Question for this entry: at which biaxial strain in the (0001) plane does the mean nearest-neighbour distance of Cd2HgSeS2 (P3m1) come to 2.540 Å (within 0.001 Å)? I answer it with PBEsol runs in GPAW. Runs are possible at -2.4, -1.6, -0.8 and 0 % and at no other setting.

I started at 0 % and got 2.545 Å.

The current value is too high, and stretching a crystal usually moves its atoms apart. That points me to −0.8 %, which came out at 2.538 Å. The search ends here. 2.540 Å lies between what −0.8 % and 0 % give, and there is nothing available between them. Both results are outside tolerance. Closest: −0.8 %, 2.538 Å. Linear estimate for the target: about −0.57 %.